Matching a wanted electron affinity within films that contain phosphorus

We search 11 films that contain phosphorus for an electron affinity of 2.4 eV, allowing 0.1 eV. The electron affinity of each candidate is computed separately with PBE in Quantum ESPRESSO. Earlier calculations already provide the mean nearest-neighbour distance for every candidate, listed here.

| candidate | crystal structure | film | mean nearest-neighbour distance (Å) |
|---|---|---|---|
| Ca2PI(11-20) | R-3m | 17.2 Å | 2.929 |
| Al2In3P5(11-20) | R3m | 6.1 Å | 2.435 |
| AlIn2AsP2(11-20) | P3m1 | 6.2 Å | 2.475 |
| B2PN(11-20) | P3m1 | 4.3 Å | 1.600 |
| Al5As2P3(100) | Imm2 | 7.9 Å | 2.372 |
| Ga5AsP4(100) | Imm2 | 5.9 Å | 2.374 |
| AlIn3P4(010) | Cm | 8.3 Å | 2.458 |
| Al2InP3(100) | Cmc2_1 | 12.0 Å | 2.384 |
| AlGaInP3(11-20) | P3m1 | 4.0 Å | 2.348 |
| CaCuP(11-20) | P6_3/mmc | 8.1 Å | 2.463 |
| BaCuP(11-20) | P6_3/mmc | 8.5 Å | 2.569 |

Candidates are chosen using a trend seen in earlier results for films that contain phosphorus. Those with a larger mean nearest-neighbour distance mostly show a smaller electron affinity. The calculation for B2PN(11-20), the first candidate, yields an electron affinity of 5.2 eV. This is too high, so the next candidate has a larger mean nearest-neighbour distance: AlIn2AsP2(11-20), with 2.475 Å. It gives 4.6 eV. Too high. The next choice is Ca2PI(11-20), whose mean nearest-neighbour distance of 2.929 Å is larger, and its result is 2.5 eV. That meets the target of 2.4 eV within the tolerance. The search ends here, after three runs.